The aim is to find the biaxial strain in the (10-10) plane that gives MgCdSn2O6 (R3) a band gap of 1.609 eV, to within 0.005 eV. We run calculations with PBEsol+D3 in SIESTA to find it. Before these calculations, the structures had been relaxed with a different method, PBEsol. The runs are limited to -0.75, 0, +0.75 and +1.5 %.

At 0 %, the first run gives 1.639 eV. The value is too high. With only one run, we do not know which direction helps. We try +0.75 % next and get 1.606 eV. So the target of 1.609 eV is met within the tolerance. It took two runs.